The search covers 8 crystals of space group C2/m. Its aim is an effective hole mass of 1.089 mₑ, within 0.060 mₑ. Each step is one calculation with PBE in CP2K 2026.2.

The table below lists one value per candidate. That value is the band gap, taken from earlier calculations.

```json
[
  {"candidate": "ZrSiSn2O8", "band gap (eV)": 2.02},
  {"candidate": "LaLuTl2S4", "band gap (eV)": 1.63},
  {"candidate": "Sc3Al2N5", "band gap (eV)": 0.65},
  {"candidate": "Sr2HfSnO6", "band gap (eV)": 3.77},
  {"candidate": "K4AgAuBi2", "band gap (eV)": 0.86},
  {"candidate": "TiSiSn2O8", "band gap (eV)": 1.61},
  {"candidate": "Hf2SiGeO8", "band gap (eV)": 1.45},
  {"candidate": "HfSiSn2O8", "band gap (eV)": 1.99}
]
```

Earlier results for crystals of space group C2/m show a trend. Those with a larger band gap mostly have a larger effective hole mass. This guides the choice of candidate.

The first candidate is TiSiSn2O8. Its effective hole mass comes out as 1.770 mₑ. The target is lower. Hence K4AgAuBi2 is tried, whose band gap is smaller at 0.86 eV. Its value is 1.126 mₑ. This result meets the target of 1.089 mₑ. The search ends with this crystal.